For Ti2Ta3NbC6 (C2), we search for the pressure that brings the mean nearest-neighbour distance to 2.1836 Å within 0.0020 Å. Each run is a PBE calculation in Quantum ESPRESSO. Only the settings 0, 5, 10 and 20 GPa can be computed, and the search is restricted to these values.

The first run, at 0 GPa, gives 2.1963 Å.

The result so far is too high, and pressure usually brings the atoms closer together. On that basis the search continues with 5 GPa, which returns 2.1843 Å.

Since this is within the tolerance, we stop here.